## Search over thickness of a film with (11-20) faces for a target work function in TiV2C2 (R-3m)

At which thickness of a film with (11-20) faces does TiV2C2 (R-3m) reach a work function of 3.669 eV, to within 0.002 eV? This is settled by PBEsol calculations run in the unnamed code. Runs can be done at 5.9, 7.3, 8.8 and 10.3 Å only.

Starting point 10.3 Å yields 3.588 eV. Since the opening run already used the extreme setting and fell short, the search can only move one way from here. Running 8.8 Å next: 3.599 eV. Not far enough yet. Continuing to 5.9 Å yields 3.670 eV. Close enough to 3.669 eV. Done after three runs.